**Tuning the lattice parameter c of Ag3Au7Sn2Bi3 (P3m1) by pressure**

To pin down the pressure at which Ag3Au7Sn2Bi3 (P3m1) had a lattice parameter c of 18.6882 Å, within 0.0300 Å, a series of optB88-vdW runs was made in SIESTA. Only a fixed set of settings was available for the simulations: 0, 1.5, 3, 4.5 and 6 GPa.

The initial run was made at 0 GPa and gave 18.8714 Å. With the current value too high, the search drew on a basic fact: pressure usually shortens the lattice parameters. Following it, the next run was made at 1.5 GPa and gave 18.7065 Å. That settled it. The result lay within the tolerance, and two runs had been enough.